### Screening crystals of two elements for a target minimum direct gap

11 crystals of two elements are candidates. Goal: minimum direct gap 7.90 eV within 0.30 eV. The minimum direct gap of each is computed in turn with r2SCAN in Quantum ESPRESSO. Before these calculations, all structures had been relaxed with PBEsol. The table lists the mean atomic mass of each candidate, known beforehand.

\begin{tabular}{lr}
\hline
candidate & mean atomic mass (u) \\
\hline
SiO2 (C222\_1) & 20 \\
Ba5P4 (Pnma) & 90 \\
SrS (rock salt) & 60 \\
BeO (P4\_2/mnm) & 13 \\
ScF3 (ReO3 type) & 25 \\
Na2O (Pn-3m) & 21 \\
NaBr (CsCl type) & 51 \\
YP (zinc blende) & 60 \\
K2S (antifluorite) & 37 \\
CdS (rock salt) & 72 \\
AlN (rock salt) & 20 \\
\hline
\end{tabular}

For crystals of two elements, earlier results indicate that minimum direct gaps mostly fall as mean atomic masses rise. Candidates are chosen accordingly. The search begins with SiO2, which gives 6.17 eV. Below target. BeO, whose mean atomic mass is lower at 13 u, gives 7.97 eV. This is the crystal that was sought. The search ends.